Goal: find the biaxial strain in the (010) plane at which Hg2SeS (Cm) has a volume per atom of 27.45 Å³, within 0.03 Å³. We use PBEsol calculations in VASP. Values are available at 0, +0.8, +1.6 and +2.4 %. Other settings have no entries.

At 0 %, the first run gives 27.24 Å³.

Because stretching a crystal usually gives it more volume, a value that is too low calls for a move to +0.8 %. The run with +0.8 % gives 27.43 Å³.

The run at +0.8 % gives 27.43 Å³ and meets the target of 27.45 Å³. It took two runs in all.